Among 9 crystals of space group R3m, which reaches a volume per atom of 22.2 Å³ to within 0.5 Å³? SIESTA 5.4.2 calculations with PBE, one candidate at a time, will tell. The candidates and their known mean atomic mass:

| candidate | mean atomic mass (u) |
|---|---|
| Al2Ga3SbAs4 | 68.5 |
| MgAlGaO4 | 26.4 |
| TaNbW2C3 | 96.8 |
| GaInN2 | 53.1 |
| CdCuS2 | 60.0 |
| AlCdAuO4 | 57.2 |
| Al2Cd4AgIr | 100.5 |
| ScAuTeS | 100.4 |
| ZrTiPb2O6 | 64.9 |

In earlier results for crystals of space group R3m, mean atomic masses and volumes per atom mostly rise together: a higher mean atomic mass, a larger volume per atom. The selection follows this trend.

Starting with AlCdAuO4, the volume per atom comes out at 13.0 Å³. Too low, so next comes a crystal with a higher mean atomic mass: ScAuTeS, at 100.4 u. It gives 27.9 Å³. Too high, so next comes a crystal with a lower mean atomic mass: Al2Ga3SbAs4, at 68.5 u. It gives 25.3 Å³. The value exceeds the target, so the next candidate has a lower mean atomic mass. CdCuS2, at 60.0 u, gives 21.9 Å³. It meets the target 22.2 Å³, and the search ends with this crystal.